Search among crystals of space group Pc for a given transverse speed of sound

Which of the 11 crystals of space group Pc reaches a transverse speed of sound of 3.301 km/s, within 0.070 km/s? To answer this, PET-MAD-S 1.6 calculations in UPET 0.3.1 are run for one candidate at a time.

From earlier calculations, the volumes per atom of the candidates are as follows.

| candidate | volume per atom (Å³) |
|---|---|
| ZnPdP4 | 17.0 |
| HfWO4 | 10.9 |
| Cu3AsSe4 | 21.4 |
| TaNbAs2 | 17.5 |
| HfWS4 | 18.9 |
| ZnCd2HgTe2Se2 | 30.4 |
| HfWSe4 | 22.1 |
| ZrWSe4 | 22.3 |
| Mg2SiGeN4 | 11.2 |
| HfTiTe4 | 27.7 |
| CdPdP4 | 18.3 |

The choice draws on earlier results for crystals of space group Pc: those with a larger volume per atom mostly show a lower transverse speed of sound.

First in line is CdPdP4, whose transverse speed of sound is 2.463 km/s.

Since the result is below the target, the next candidate has a smaller volume per atom. The choice is Mg2SiGeN4 (11.2 Å³), which gives 5.155 km/s.

A straight line through the last two results puts the target at a volume per atom of about 16.1 Å³. Of those left, ZnPdP4 comes nearest (17.0 Å³), and it gives 3.306 km/s.

Thus the crystal being looked for is found after three runs.